The question is which of 8 crystals of space group Imm2 that contain nitrogen reaches a minimum optical phonon frequency of 67 cm⁻¹, give or take 5 cm⁻¹. Each candidate gets its own PET-OMat-S calculation in UPET.

The table below collects the bulk modulus of the candidates, as found in earlier calculations.

| candidate | bulk modulus (GPa) |
|---|---|
| ZrHfTi3N5 | 254.1 |
| HfVN2 | 266.0 |
| GaIn2As2N | 65.3 |
| Ga7As2P3N2 | 83.6 |
| Hf2NbCN2 | 253.2 |
| AlGa2N3 | 175.2 |
| In7As2P3N2 | 65.2 |
| V4Fe4N | 190.8 |

In crystals of space group Imm2 that contain nitrogen, the trend from earlier results is that the minimum optical phonon frequency is mostly higher where the bulk modulus is higher. We'll let that guide the choice.

Our first calculation is for GaIn2As2N, and it gives 46 cm⁻¹.

Too low. Next is Ga7As2P3N2, whose bulk modulus is higher at 83.6 GPa, and it gives 54 cm⁻¹.

Since the result is below the target, we pick AlGa2N3 with its higher bulk modulus of 175.2 GPa. That gives 174 cm⁻¹.

If you put the results so far next to the rule that guided the search, the window for bulk modulus is 83.6 GPa to 175.2 GPa. That's where the crystal we're after should be. The trouble is that none of the remaining candidates lands there. Our nearest result is for Ga7As2P3N2: 54 cm⁻¹.